# Searching over the pressure for a target change in volume per atom in Co3Ni5B4 (Amm2)

This section shows how the pressure needed for a change in volume per atom of -2.26 % in Co3Ni5B4 (Amm2) can be found by calculation. We accept a deviation of 0.10 % and use PBE in VASP. In the present case, a calculation can be run at 2, 4, 6 and 8 GPa only.

A first calculation is made at 8 GPa. The result is -2.88 %.

With the first run at an end of the range and its result too low, the remaining candidates lie on one side. 4 GPa is run next and gives -1.50 %.

Assuming a straight line through the two most recent points, we expect the target at about 6.2 GPa. The run at 6 GPa, the nearest available setting, gives -2.21 %.

The value agrees with the target of -2.26 % within the tolerance, which concludes the search after three runs.